### Which of the crystals that contain tellurium meets a formation energy target

One candidate at a time, the formation energy is calculated with PBEsol in VASP until one of 11 crystals that contain tellurium gives -0.4106 eV/atom within 0.0400 eV/atom.

Known in advance for all candidates: the mean atomic mass.

```
candidate   structure  mean atomic mass (u)
PdPtTe4        Pca2_1                 135.3
Ba2TeS5          Cmm2                  70.3
MgZn5Te3S3       P3m1                  69.2
AuSn2SbTe5       P3m1                 132.7
Hg3Pb2Te5       I-4m2                 165.4
RbAsTe2        P4/mbm                 103.9
Mg6TeSeS4          R3                  40.1
NaAuTe       P6_3/mmc                 115.9
Cd5TeSe2S2       R-3m                  91.2
MgCdHg2Te4         Pm                 131.0
Cu3SbTe4        I-42m                 102.8
```

Among crystals that contain tellurium, those with a higher mean atomic mass have mostly had a higher formation energy in earlier results. The choice follows this trend.

First run on AuSn2SbTe5: -0.1460 eV/atom. A lower mean atomic mass should lower the result. Candidate RbAsTe2 (103.9 u) gives -0.2157 eV/atom. Since the value is above the target, Cd5TeSe2S2 follows, with its lower mean atomic mass of 91.2 u. It gives -0.4365 eV/atom. That matches the target within tolerance. The search ends with this crystal.